# Dependence of the mean nearest-neighbour distance of Si4GeSn (Imm2) on biaxial strain in the (001) plane

Target: mean nearest-neighbour distance of Si4GeSn (Imm2) equal to 2.408 Å (tolerance 0.001 Å). Varied: biaxial strain in the (001) plane. Method: PBEsol, SIESTA. No runs are provided outside the set -2.25, -1.5, -0.75 and 0 %.

At -1.5 %, the first calculation yields 2.416 Å. Value so far: too high. Physically, stretching a crystal usually moves its atoms apart. The search therefore moves to -2.25 %, with the result 2.408 Å. This value meets the target within the tolerance, and the search is finished after two runs.